# Tuning the electron affinity of BC2N (P222_1) by thickness of a film with (110) faces

To pin down the thickness of a film with (110) faces at which BC2N (P222_1) had an electron affinity of 4.21 eV, within 0.05 eV, a series of PBE runs was made in GPAW. All crystal structures had been relaxed beforehand using PBEsol. Only a fixed set of settings was available for the simulations: 5.1, 7.7, 10.2 and 12.8 Å.

The search began at 7.7 Å, which gave 4.59 eV. That was too high, and a single run could not show which way to go, so a second run followed at 5.1 Å. It gave 4.24 eV. The value was within the tolerance of the target, which ended the search after two runs.